Question: at which share of O replaced by N does the gap between filled and empty levels of SiGeO4 (P-42_1m) reach 0.34 eV, within 0.04 eV? Calculations with PBEsol in GPAW answer it. Only the settings 0, 3.12, 6.25 and 12.5 % are available for runs.

Starting at 12.5 %, the result is 0.24 eV. The value from the first run, taken at an end of the range, is too low. This leaves the settings on one side only, and 6.25 % comes next, giving 0.34 eV. That is within the tolerance. The search stops here, after two runs.